**Dependence of the volume per atom of AlGaO3 (R-3) on strain along [11-20] under uniaxial stress**

Question: at which strain along [11-20] under uniaxial stress does the volume per atom of AlGaO3 (R-3) reach 9.34 Å³, within 0.01 Å³? The answer is obtained from PBE calculations in VASP 6.6.1. Calculations are available only at -3, -2, -1 and 0 %.

The first run, at 0 %, gives 9.42 Å³. It is known that stretching a crystal usually gives it more volume. As the value so far is too high, the search continued with -1 %. The result was 9.37 Å³. A straight line through the last two runs reaches the target at about -1.6 %. The nearest available setting is -2 %, which gives 9.34 Å³. This satisfies the tolerance for the target value 9.34 Å³, and the search ends after three runs.